Finding the strain along [100] under uniaxial stress that gives In3Sb2As (Imm2) the wanted mean nearest-neighbour distance

At which strain along [100] under uniaxial stress does the mean nearest-neighbour distance of In3Sb2As (Imm2) reach 2.745 Å, within 0.001 Å? I answer this question with PBE calculations in the unnamed code. The settings at which I am able to carry out runs are -1.5, -0.75, 0, +0.75 and +1.5 %.

I begin at 0 %, which gives 2.749 Å. My result is too high at this point. Since stretching a crystal usually moves its atoms apart, the next setting should be -1.5 %. It gives 2.742 Å.

If I draw a straight line through the last two results, it meets the target near -0.86 %. I run the closest available setting, -0.75 %, and obtain 2.745 Å. This is within the tolerance, so the search ends here.